The task is to find the strain along [110] under uniaxial stress that gives PbS (rock salt) a band gap of 0.28 eV. The result may differ from the target by 0.01 eV. Each run uses PBE in GPAW. Before these calculations, the structures were relaxed with another method. That method was PBEsol. Calculations are available only at 0, +1, +2 and +3 %.

We begin with a run at 0 %. This gives 0.35 eV. With the starting setting at the edge of what is available and its result above the target, the search can only proceed in one direction. It moves to +2 %, where the calculation returns 0.22 eV.

Drawing a straight line through the last two results gives about +1.1 % for the target. The nearest setting available is +1 %. It yields 0.28 eV. That meets the target of 0.28 eV. No further runs are needed.